The question is which of 12 crystals of space group P2/m has a density of 10.521 g/cm³, within 0.200 g/cm³. We calculate the density with MACE-MPA-0 in MACE, one candidate at a time. Here's the mean atomic mass of each candidate, known before we start.

| candidate | mean atomic mass (u) |
|---|---|
| WMo3 | 117.9 |
| MnCoSn2 | 87.8 |
| Zr3GeO8 | 39.5 |
| TiTaMo2 | 105.2 |
| MnFeCoNi | 57.1 |
| IrMo3O8 | 50.7 |
| ScInSeS2 | 60.6 |
| TiNb3O8 | 37.9 |
| Al4InPb | 71.7 |
| CoNiMo2Si8 | 44.5 |
| GaInB2N4 | 32.8 |
| TiNbNi2Si4 | 46.3 |

So for crystals of space group P2/m, the earlier results suggest a rule: when the mean atomic mass is higher, the density is mostly higher too. We use that to pick candidates.

First we calculate ScInSeS2. The result is 4.298 g/cm³. The value is below the target, so we move to WMo3, with its higher mean atomic mass of 117.9 u. It gives 12.424 g/cm³. A linear estimate from the last two results points to a mean atomic mass of roughly 104.5 u. So we take TiTaMo2, whose mean atomic mass is 105.2 u, and get 10.655 g/cm³. That meets the target of 10.521 g/cm³ within the tolerance, so this crystal is the answer. The search took three runs.